This brief looks among 14 crystals of two elements for one with a band gap of 1.834 eV, with a tolerance of 0.100 eV. Runs use HSE06 in VASP, one candidate at a time. I used structures that had already been relaxed with PBEsol.

The mean atomic mass is already known for each candidate, as listed below.

```json
[
  {"candidate": "ZrS2", "structure": "Pa-3", "mean atomic mass (u)": 52},
  {"candidate": "MgSe", "structure": "rock salt", "mean atomic mass (u)": 52},
  {"candidate": "Cu2S", "structure": "R-3m", "mean atomic mass (u)": 53},
  {"candidate": "InCl", "structure": "Cmcm", "mean atomic mass (u)": 75},
  {"candidate": "SnO2", "structure": "C222_1", "mean atomic mass (u)": 50},
  {"candidate": "OsSi", "structure": "P2_13", "mean atomic mass (u)": 109},
  {"candidate": "B6O", "structure": "R-3m", "mean atomic mass (u)": 12},
  {"candidate": "AgRu", "structure": "CsCl type", "mean atomic mass (u)": 104},
  {"candidate": "RuP2", "structure": "Pnnm", "mean atomic mass (u)": 54},
  {"candidate": "AgBr", "structure": "rock salt", "mean atomic mass (u)": 94},
  {"candidate": "ZnSe", "structure": "P6_3/mmc", "mean atomic mass (u)": 72},
  {"candidate": "WS2", "structure": "Fd-3m", "mean atomic mass (u)": 83},
  {"candidate": "Ga12W", "structure": "Im-3", "mean atomic mass (u)": 79},
  {"candidate": "ZnO", "structure": "zinc blende", "mean atomic mass (u)": 41}
]
```

Within crystals of two elements, earlier results link a higher mean atomic mass to a smaller band gap in most cases. I let this steer the search. Starting with WS2, I obtain 0.000 eV. Too low. I pick SnO2, with a lower mean atomic mass of 50 u, and get 3.905 eV. Fitting a straight line to the last two results gives a mean atomic mass of about 68 u. The nearest candidate left is ZnSe, at 72 u, which gives 1.055 eV. That is too low, so I turn to a crystal with a lower mean atomic mass: RuP2, at 54 u. It gives 1.203 eV. Since the value falls short, I move to a lower mean atomic mass and choose MgSe (52 u). The result is 2.695 eV. The result is above the target. Next is Cu2S, whose mean atomic mass is higher at 53 u. It gives 1.873 eV. It matches the target of 1.834 eV, and I stop after six runs.